## TiNbV2O8 (Pm): matching a target transverse strain by varying the strain along [001] under uniaxial stress

We searched for the strain along [001] under uniaxial stress that gave TiNbV2O8 (Pm) a transverse strain of 1.21 %, within 0.10 %. The calculations used PBEsol in Quantum ESPRESSO. The answer had to come from runs at -3, -1.5, +1.5 and +3 %. Those were the only settings allowed.

At +3 %, the first run gave -1.06 %.

The current value was too low. The next step followed from the fact that a crystal that is stretched in one direction usually shrinks across it. We chose -1.5 %. It gave 0.60 %.

A straight line through the last two runs reached the target at about -3.2 %. The nearest available setting was -3 %. It gave 1.24 %.

This lay within the tolerance of the target, so we stopped.